### Which biaxial strain in the (11-20) plane brings Ga2In5As3P4 (R3m) to the wanted density

At which biaxial strain in the (11-20) plane does Ga2In5As3P4 (R3m) reach a density of 4.62 g/cm³, within 0.01 g/cm³? I worked this out with PBE calculations in VASP 6.6.1. Keep in mind that the calculations can only be done at 0, +1, +2 and +3 %.

First I tried 0 % and got 4.81 g/cm³. With the current value too high, and given that stretching a crystal usually lowers its density, the sensible next step was +1 %. It produced 4.75 g/cm³.

A linear estimate from the last two runs gives about +3.2 %. Running at +3 %, the nearest setting available, gave 4.62 g/cm³. Since that falls inside the tolerance, no further runs were needed. In total it took three runs.